This search identifies, among 8 crystals of four elements, a crystal whose bulk modulus equals 209 GPa within 6 GPa, calculating one candidate at a time (PBE, VASP).

Previously calculated mean nearest-neighbour distances of the candidates are given below.

| candidate | mean nearest-neighbour distance (Å) |
|---|---|
| AlNiWMo (F-43m) | 2.6569 |
| Ba2GdSbO6 (Fm-3m) | 2.2473 |
| Na2NbSbO6 (R3) | 2.0527 |
| Al3SbAsP (Imm2) | 2.4891 |
| AlGaInAs3 (Cm) | 2.5141 |
| SiGe2SnO8 (P2) | 1.8526 |
| Mg2BeCd2Te5 (R3m) | 2.7199 |
| Zn4TeSe2S (I-4) | 2.4485 |

The choice is guided by earlier results for crystals of four elements: those with a larger mean nearest-neighbour distance mostly have a lower bulk modulus. For Mg2BeCd2Te5, the first candidate, the bulk modulus is 37 GPa. Too low. A smaller mean nearest-neighbour distance is needed, so Na2NbSbO6 (mean nearest-neighbour distance 2.0527 Å) is calculated, giving 74 GPa. This is too low, so a crystal with a smaller mean nearest-neighbour distance follows: SiGe2SnO8 (1.8526 Å), giving 215 GPa. With this result, the crystal matching 209 GPa is found.